The task: find the biaxial strain in the (0001) plane at which BeTe (wurtzite) has an in-plane stress of -2.2 GPa, give or take 0.2 GPa. Each trial is an RPBE calculation run in GPAW. For this exercise, a calculation can be done at -1.5, -0.75, +0.75 and +1.5 %, but not in between or beyond these values.

As a starting point we take +1.5 %, which gives 1.9 GPa. With the result too high, we use a piece of physics: more stretching needs more tensile stress. That puts the next setting at +0.75 %, and the calculation gives 1.0 GPa.

The last two runs define a straight line that meets the target at around -1.92 %. At -1.5 %, the closest setting, we get -2.1 GPa. That is close enough. The setting -1.5 % gives -2.1 GPa, and the target of -2.2 GPa is met after three runs.